Finding the biaxial strain in the (0001) plane at which the mean nearest-neighbour distance of Cd6Te2SeS3 (P3m1) is 2.656 Å, within 0.002 Å, took several PBE calculations in VASP, which I describe below. Bear in mind that the calculations can be set up at 0, +1.5, +3 and +4.5 % and at no other settings.

I started at 0 % and got 2.636 Å. The value so far was too low, and since stretching a crystal usually moves its atoms apart, the next setting had to lie on the side that corrects this. I chose +1.5 %, which gave 2.645 Å.

The last two runs, joined by a straight line, point to about +3.3 %. I ran the nearest setting available, +3 %, which came out at 2.653 Å. Going on in the same direction, to +4.5 %, seemed the natural next step, since the last one had not gone far enough. The result there was 2.661 Å. No setting reached the target in the end. +3 % and +4.5 % are neighbours among the available settings, and 2.656 Å lies between their results, yet neither result falls within the tolerance. The closer of the two is +3 %, with 2.653 Å, and a straight line between them reaches the target at about +3.6 %.